At which pressure does the maximum zone-centre phonon frequency without LO shift of Ba2HfTiO6 (P4/mmm) reach 780.6 cm⁻¹, within 4.0 cm⁻¹? Calculations with PET-OMAD-S in UPET answer this. Runs are available only at 0, 3, 6 and 12 GPa.

The first run, at 0 GPa, gives 741.6 cm⁻¹. Since the first run was already at an end of the range and came out too low, all remaining settings lie on one side. 6 GPa is next and gives 782.5 cm⁻¹. The target, 780.6 cm⁻¹, is met within tolerance, and the search ends. An interpolated setting of about 5.72 GPa would give exactly 780.6 cm⁻¹.